Which of 11 crystals that contain aluminium has an effective electron mass of 0.34 mₑ, within 0.02 mₑ? To answer this, candidates are calculated one after another using r2SCAN in VASP. Note on method: the structures were relaxed with PBE ahead of, and independently of, the calculations reported here.

The band gap of each candidate is known from earlier calculations and is listed below.

```
candidate   structure  band gap (eV)
AlInO3            R32            3.0
Al3AsP2O12         C2            5.1
AlIn4P5           R3m            1.2
AlInO3           R-3c            2.6
Al4C3            R-3m            1.7
KZr2AlO6         Amm2            3.6
AlGaSbP          Pmm2            0.5
La2LuAlO6          Pm            3.8
BaHfAl2O6      P4/mmm            2.4
YAl2In3N6          Cm            1.2
AlBN2           P-4m2            3.6
```

For crystals that contain aluminium, previous results indicate that the effective electron mass is mostly larger where the band gap is larger, and the search makes use of this. First to be calculated is AlGaSbP, with an effective electron mass of 0.16 mₑ. With the value below the target, a candidate with a larger band gap is needed, and Al4C3 (1.7 eV) gives 0.35 mₑ. This crystal is therefore the one being looked for.